The question is at which biaxial strain in the (0001) plane the density of HfVN2 (P-6m2) reaches 10.8 g/cm³, within 0.1 g/cm³. Calculations with r2SCAN in VASP answer it. The permitted settings are -1.2, 0, +1.2 and +2.4 %. Runs at other settings are not possible.

Starting at +2.4 % gives a value of 10.2 g/cm³. The result up to now is too low. The relevant fact is that stretching a crystal usually lowers its density. This points toward 0 %. At 0 % the value is 10.6 g/cm³. By a linear estimate, the target lies near -1.2 %. The next run uses -1.2 %, which is nearest. It gives 10.8 g/cm³. This lies within the tolerance, and the search ends.